## Identification of a crystal with the required electron affinity among films with (001) faces that contain fluorine

From 12 films with (001) faces that contain fluorine, a crystal with an electron affinity of 3.5 eV, within 0.1 eV, is to be found. Candidates are calculated singly with PBE in GPAW. For each candidate, the band gap from previous calculations is shown in the table below.

| candidate | crystal structure | film | band gap (eV) |
|---|---|---|---|
| Rb2K3F5(001) | – | 14 Å, Rb at the surface | 4.71 |
| K3Ag2F5(001) | – | 14 Å, Ag at the surface | 1.68 |
| Cs2CdF4(001) | I4/mmm | 7.4 Å | 3.96 |
| Rb3B3H8F4(001) | – | 10 Å, F at the surface | 5.25 |
| SnF2(001) | P4_12_12 | 10.6 Å | 3.25 |
| KF(001) | rock salt | 10.8 Å | 5.15 |
| NaF(001) | rock salt | 4.7 Å | 5.50 |
| NaMnF4(001) | P2_1/c | 5.6 Å | 2.30 |
| MgF2(001) | Pa-3 | 7.5 Å | 5.40 |
| HfNF(001) | P-1 | 15.9 Å | 1.97 |
| BaF2(001) | Pnma | 4.0 Å | 6.25 |
| Na3HF2(001) | C2/m | 6.3 Å | 4.03 |

Among films with (001) faces that contain fluorine, a larger band gap has mostly been found together with a smaller electron affinity in earlier calculations, and the search is guided accordingly.

1. The first candidate is NaF(001), with an electron affinity of 1.3 eV.
2. Too low. A smaller band gap is chosen next, that of SnF2(001) (3.25 eV), which yields 2.3 eV.
3. The result is too low. HfNF(001), whose band gap is smaller at 1.97 eV, follows and gives 3.4 eV.

With three runs made in total, this crystal is identified as the one sought.